Screening crystals that contain chlorine for a target bulk modulus

The question was which of these 11 crystals that contain chlorine has a bulk modulus of 32.4 GPa, give or take 1.0 GPa. I ran the candidates one by one with SevenNet-l3i5 in SevenNet 0.13.0.

Earlier calculations give the mean nearest-neighbour distance for each candidate:

```
candidate              mean nearest-neighbour distance (Å)
Ba4Co2P3Cl3 (C2/m)                                  2.6231
Na6BrCl5 (Cmmm)                                     2.8383
BaSrCl2F2 (Imma)                                    2.7674
CsRbSnCl6 (F-43m)                                   2.7568
CsRbClF (P4mm)                                      2.9599
Na6Se2ClO8F (Fm-3m)                                 1.9903
Na2BrCl (P4/mmm)                                    2.9354
Sc4PClO4 (C2/m)                                     2.1569
BaCNClO (P2_1/m)                                    1.9296
K3TlCl4 (Pm-3m)                                     3.2210
Na4InBH8Cl2O8 (P-4m2)                               1.3900
```

Earlier results for crystals that contain chlorine show that those with a larger mean nearest-neighbour distance mostly have a lower bulk modulus. I used that to pick the next candidate.

Na2BrCl came first, with a result of 21.0 GPa. Too low. Next was Ba4Co2P3Cl3, with a smaller mean nearest-neighbour distance of 2.6231 Å. The result was 31.8 GPa. This one fits, so I stopped here.